The task is to find, among 15 crystals that contain magnesium, one with a mean nearest-neighbour distance of 3.109 Å (within 0.050 Å). Candidates are calculated one by one using r2SCAN in VASP. The mean atomic mass of each candidate is known in advance and listed here.

| candidate | mean atomic mass (u) |
|---|---|
| Mg5In (R32) | 39.39 |
| Mg2Zn3CdO6 (Cm) | 37.76 |
| MgSnO2 (P2_1/m) | 43.75 |
| Mg3TeSeS (P3m1) | 51.92 |
| Mg7SeS6 (Imm2) | 31.53 |
| MgScInC (P-6m2) | 49.02 |
| MgGe2O5 (P-1) | 31.20 |
| MgZrTiO5 (Amm2) | 30.42 |
| Ca2MgTe3 (P-3m1) | 81.21 |
| MgCdSnO3 (Pmm2) | 50.57 |
| Mg3Zn5CdSe9 (P31m) | 67.94 |
| Mg3Zn2Cd3Se8 (Pm) | 73.29 |
| Mg3As2 (Pn-3m) | 44.55 |
| Mg2TiGeO6 (Cc) | 26.51 |
| Mg3ZnSe2S2 (P3m1) | 45.04 |

Among crystals that contain magnesium, a higher mean atomic mass has mostly gone with a larger mean nearest-neighbour distance in earlier results. That guides the choice here. The first candidate is Mg2Zn3CdO6. Its mean nearest-neighbour distance comes out at 1.982 Å. The value falls short, so we pick Ca2MgTe3, with a higher mean atomic mass of 81.21 u. Its result is 3.093 Å. That matches 3.109 Å within the tolerance, so this is our crystal.